In this protocol the biaxial strain in the (100) plane is varied until the density of Bi2SeO5 (Aem2), calculated with PET-OMat-S+D3(BJ) in UPET, matches 7.732 g/cm³ within 0.020 g/cm³. Only the settings -4.5, -3, -1.5 and 0 % are admissible in the runs, which means that the search proceeds over these values alone.

The search opens with a run at 0 %, which gives 7.455 g/cm³.

As the current result is too low and stretching a crystal usually lowers its density, the search continues on the side this indicates, with −3 %. That run gives 7.719 g/cm³.

The result therefore agrees with the target of 7.732 g/cm³ within the tolerance, and no further runs are needed.